### Finding a suitable Drude plasma energy among crystals that contain indium

We have 11 crystals that contain indium and want one whose Drude plasma energy is 9.91 eV, give or take 0.20 eV. The Drude plasma energy is calculated with the unnamed plane-wave code at the r2SCAN level, one crystal at a time. These calculations start from crystal structures that had been relaxed with another method, namely PBEsol.

Earlier calculations provide the following values of the Fermi velocity for the candidates.

\begin{tabular}{lrr}
\hline
candidate & structure & mean Fermi velocity (×10⁵ m/s) \\
\hline
InGe & CsCl type & 12.92 \\
InPd & CsCl type & 11.36 \\
GaInAsN & Pmm2 & 4.91 \\
InSb & CsCl type & 11.73 \\
InRh & CsCl type & 4.06 \\
In2NiAg & Heusler & 10.96 \\
InAuPd & half-Heusler & 10.18 \\
Ti2InCu & I4/mmm & 3.59 \\
InAgAu & half-Heusler & 11.68 \\
InCuAu & half-Heusler & 11.42 \\
In2CuRh & P4/mmm & 6.05 \\
\hline
\end{tabular}

We can use earlier results for crystals that contain indium here: those with a higher Fermi velocity mostly have a higher Drude plasma energy, so this guides the choice.

The search starts with Ti2InCu, for which we obtain 5.36 eV. Too low. Following the rule of thumb, we move to a higher Fermi velocity and try In2NiAg (10.96 ×10⁵ m/s), which gives 7.03 eV. Since the value is too low, we look for a higher Fermi velocity. InSb has 11.73 ×10⁵ m/s, and its result is 9.88 eV. This is close enough, so this crystal is our answer after three runs.